Screening crystals of space group P2_1/c for a required band gap

Among 11 crystals of space group P2_1/c, we want the one whose band gap lies within 0.20 eV of 0.93 eV. We calculate the band gap for one candidate at a time with r2SCAN, using the unnamed plane-wave code.

The mean nearest-neighbour distances of the candidates, known from earlier calculations, are as follows:

| candidate | mean nearest-neighbour distance (Å) |
|---|---|
| FeAsS | 2.24 |
| Ca2SnO4 | 2.05 |
| IrAs2 | 2.44 |
| CdP4 | 2.28 |
| FeAsSe | 2.33 |
| ZrO2 | 2.09 |
| LiAgF4 | 1.91 |
| K6Si2O7 | 2.06 |
| PdPtSe4 | 2.54 |
| BaSnS2 | 2.71 |
| RuPSe | 2.39 |

Earlier results for crystals of space group P2_1/c show that those with a larger mean nearest-neighbour distance mostly have a smaller band gap. We use this to guide the choice of the next candidate.

First up is RuPSe, with a calculated band gap of 0.33 eV. That is below the target, so the next candidate should have a smaller mean nearest-neighbour distance: FeAsSe, whose mean nearest-neighbour distance is 2.33 Å. It gives 0.56 eV. According to a straight line through the two most recent results, the target corresponds to a mean nearest-neighbour distance of about 2.23 Å. The candidate closest to this value is FeAsS, with 2.24 Å, and it produces 0.83 eV. That result is within the tolerance, so this crystal is the one sought.